Pressure needed to reach a target volume per atom in YSc2N3 (Immm)

We look for the pressure at which the volume per atom of YSc2N3 (Immm) equals 12.20 Å³, allowing a tolerance of 0.02 Å³. The answer comes from calculations with r2SCAN in VASP 6.6.1. Calculations are available only at the following settings: 0, 2, 4, 6 and 8 GPa.

Run one is made at 0 GPa. It gives 12.56 Å³. The value so far is too high. Since pressure lowers the volume per atom, the next setting to try is 2 GPa, which gives 12.44 Å³. The last two results, joined by a straight line, reach the target at about 6.0 GPa. Taking the nearest available setting, 6 GPa, gives 12.20 Å³. That result is close enough to the target of 12.20 Å³, and no further runs are needed.